Setting the mean nearest-neighbour distance of MgSnO3 (R-3) by adjusting the biaxial strain in the (0001) plane

Which biaxial strain in the (0001) plane brings the mean nearest-neighbour distance of MgSnO3 (R-3) to 2.0332 Å, give or take 0.0010 Å? The calculations below, done with PBEsol in VASP, settle it. Runs were only possible at -1.5, -1, -0.5 and 0 %, so the answer is limited to those points.

At 0 %, the first calculation comes out at 2.0448 Å.
So far the result is too high, and stretching a crystal usually moves its atoms apart. That points to −1 %, and running it gave 2.0349 Å.
Right direction, not far enough. Going further to −1.5 % gives 2.0301 Å.
Since −1.5 % and −1 % are adjacent settings and their results straddle 2.0332 Å without either landing within tolerance, there is nothing more to try. The nearest is −1 %, giving 2.0349 Å. Drawing a straight line between the two gives about −1.18 %.

The full list of runs, kept in the order they were carried out, is below.

```
strain (%)	mean nearest-neighbour distance (Å)
0	2.0448
-1	2.0349
-1.5	2.0301
```